The question addressed here is which pressure brings the lattice parameter b of Ge9Sn (Imm2) to 20.02 Å, to within 0.03 Å, and it is answered by a series of PET-OMAD-S calculations with UPET. Only the settings 0, 2, 4 and 6 GPa are admissible in the runs, which means that the search proceeds over these values alone.

Starting at 0 GPa, we obtain 20.39 Å. As the current result is too high and pressure usually shortens the lattice parameters, the search continues on the side this indicates, with 4 GPa. That run gives 20.00 Å. That is close enough to the target, so the search stops at this point, having taken two runs.